**Screening of crystals of space group P-6m2 that contain tungsten for a target formation energy**

The question addressed is which of 10 crystals of space group P-6m2 that contain tungsten has a formation energy of -0.166 eV/atom, within 0.010 eV/atom. The formation energy is calculated one candidate at a time with PBE in GPAW. Each candidate is listed below with its mean atomic mass, which was known beforehand.

| candidate | mean atomic mass (u) |
|---|---|
| NbWB4 | 53.33 |
| Co3Ru3WMo | 94.97 |
| NbCo6W | 78.79 |
| WMoB4 | 53.84 |
| TiCo6W | 73.16 |
| AlCo6W | 70.55 |
| TaW4CN4 | 98.43 |
| WMo3N4 | 65.96 |
| WMoSb2 | 130.83 |
| W5MoN6 | 91.60 |

For crystals of space group P-6m2 that contain tungsten, it is known from earlier results that a higher mean atomic mass mostly goes with a higher formation energy. Candidates are chosen with this in mind.

A first calculation was made for W5MoN6, giving -0.133 eV/atom. The last result lies above the target, which points to a crystal with a lower mean atomic mass. NbCo6W, at 78.79 u, produces -0.145 eV/atom. A straight line through the last two results puts the target at a mean atomic mass of about 56.37 u. Of the remaining candidates, WMoB4 comes nearest (53.84 u), and it gave -0.394 eV/atom. Drawing a straight line through the last two results gives a mean atomic mass of about 76.69 u for the target. Among those left, TiCo6W (73.16 u) is nearest, and it yielded -0.179 eV/atom. The search has been concluded without a match. On the basis of the results obtained so far and the rule used to guide the search, the wanted crystal is expected to have a mean atomic mass between 73.16 u and 78.79 u, but none of the untried candidates falls in that range. The closest result, -0.179 eV/atom, was obtained for TiCo6W.